**Choosing from crystals of two elements by effective hole mass**

Which of 11 crystals of two elements has an effective hole mass of 0.812 mₑ, within 0.030 mₑ? I calculated the effective hole mass for one candidate at a time, using LDA in FLEUR. These values rest on structures relaxed with rev-vdW-DF2. The minimum direct gap for each candidate, from earlier calculations:

```
candidate  structure  minimum direct gap (eV)
PbI2            R-3m                    2.047
MoSe2       P6_3/mmc                    1.415
SnCl2           Pnma                    3.168
BN               R3m                    4.527
PbS             Cmcm                    0.947
BN              Fmm2                    4.355
PbO           P4/nmm                    2.130
MgCl2      CdI2 type                    5.087
Sn2S3           Pnma                    0.497
MoS2        P6_3/mmc                    1.661
SnI2            Pnma                    1.820
```

In earlier results for crystals of two elements, the effective hole mass was mostly larger where the minimum direct gap was larger. I took this as the guide for the search.

First candidate: BN (R3m), giving 0.891 mₑ. The value is too high, so a smaller minimum direct gap is needed. BN (Fmm2), at 4.355 eV, gives 0.904 mₑ. Against the rule of thumb, BN (Fmm2) moved the value away from the target. The minimum direct gap evidently does not decide alone. I continued from there. Since the value is too high, the next choice is SnCl2, whose minimum direct gap is smaller at 3.168 eV. The result is 1.398 mₑ. Contrary to expectation from minimum direct gap, the result for SnCl2 lies further from the target. The search continues with another candidate. Since the value is too high, the next choice is PbI2, whose minimum direct gap is smaller at 2.047 eV. The result is 0.802 mₑ. So this crystal is the one that was wanted, and no further candidates need to be checked.